# Adjustment of biaxial strain in the (0001) plane for a prescribed volume per atom of MnBi2Te2Se2 (R3m)

Sought: the biaxial strain in the (0001) plane that gives MnBi2Te2Se2 (R3m) a volume per atom of 27.587 Å³, within 0.040 Å³. All runs were made with PBE+D3(BJ) in VASP 6.6.1. No settings other than -1, 0, +1 and +2 % were considered in the calculations.

A first run is made at 0 %. It gives 27.843 Å³. The next run used −1 %, which gave 27.583 Å³. This setting was chosen on the side indicated by physics, since stretching a crystal usually gives it more volume and the preceding value was too high. The deviation from the target is within the tolerance. The search was therefore closed.